The task is to find the pressure at which MgZn2Cd2S5 (R3m) has a density of 4.237 g/cm³, within 0.020 g/cm³. The runs use PET-OMat-S in UPET 0.3.1. At settings other than 0, 2, 4 and 6 GPa, no runs are possible.

The first run, at 2 GPa, gives 4.010 g/cm³. The value so far is too low. Since pressure raises the density, the next setting is 4 GPa, which gives 4.125 g/cm³.

The straight line through the last two points meets the target near 5.9 GPa. Next, then, is 6 GPa, with 4.231 g/cm³. The search therefore ends here, after three runs, with a result close enough to 4.237 g/cm³.

The table below collects every run from the steps above, in the order they were carried out.

| pressure (GPa) | density (g/cm³) |
|---|---|
| 2 | 4.010 |
| 4 | 4.125 |
| 6 | 4.231 |